Among 10 crystals of space group Pm-3m that contain nitrogen, the aim was to find one with a density of states near the Fermi level of 0.46 states/eV per atom, within 0.04 states/eV per atom. Each candidate was calculated separately with PBE in GPAW.

The table below lists the mean nearest-neighbour distance of each candidate, taken from earlier calculations.

| candidate | mean nearest-neighbour distance (Å) |
|---|---|
| ZrNb3N4 | 2.226 |
| Nb3AlN4 | 2.186 |
| Cu3NF3 | 2.111 |
| Cr3PtN | 2.078 |
| HfTi3N4 | 2.174 |
| Ca3TlN | 2.681 |
| GaCd3N | 2.507 |
| ZnNi3N | 2.038 |
| Ni4N | 2.018 |
| Hf4C3N | 2.315 |

Earlier results for crystals of space group Pm-3m that contain nitrogen showed that those with a larger mean nearest-neighbour distance mostly had a lower density of states near the Fermi level, and this was used to guide the choice of candidates.

I started with Cu3NF3, which gave 0.67 states/eV per atom. Because the result was too high, the search turned to a larger mean nearest-neighbour distance. ZrNb3N4, with a mean nearest-neighbour distance of 2.226 Å, gave 0.46 states/eV per atom. The result was within the tolerance, so this crystal was the one looked for.